Using MEAM in LAMMPS, we search for the thickness of a film with (110) faces that gives Co (fcc) a mean nearest-neighbour distance of 2.4558 Å, within a tolerance of 0.0020 Å. Keep in mind that the runs are limited to 5, 8.7, 12.4 and 16.2 Å.

We start at 8.7 Å and get 2.4223 Å. That is too low, and one run cannot tell us which way to go, so we try 5 Å next. It gives 2.4143 Å. The value moved away from the target, so the next run is at 16.2 Å, in the opposite direction, giving 2.4562 Å. This lands close enough to 2.4558 Å, and we stop.